This section seeks the strain along [0001] under uniaxial stress that brings the minimum optical phonon frequency of LiCrO2 (R-3m) to 251.7 cm⁻¹ within 2.0 cm⁻¹, using a series of rigid-ion Morse calculations in LAMMPS 22 Jul 2025. The set of settings at which calculations were possible is limited to -1.6, -0.8, 0, +0.8 and +1.6 %.

A first run is made at +1.6 %, giving 238.9 cm⁻¹. A value that is too low at an extreme setting leaves only one direction open. Accordingly, +0.8 % was examined next, and it gave 250.6 cm⁻¹. The target is thus reached within the tolerance, and the search ends here.